The search described below seeks the strain along [100] under uniaxial stress at which SiSn (Imm2) has a density of 4.452 g/cm³, within 0.005 g/cm³, with every run done with PBEsol in SIESTA. Runs are available at -2, -1, 0, +1 and +2 % and at no other settings, which means the setting in question can only be one of these.

The search begins at 0 %, where the result is 4.479 g/cm³. It is known that stretching a crystal usually lowers its density. With the current value too high, this pointed the search toward +2 %, and the run there gave 4.431 g/cm³. Drawing a straight line through the two most recent points puts the target at roughly +1.1 %, and the run at +1 %, the nearest available setting, yields 4.455 g/cm³. Since the value is within the tolerance, the search ends at this run, having used three runs in total.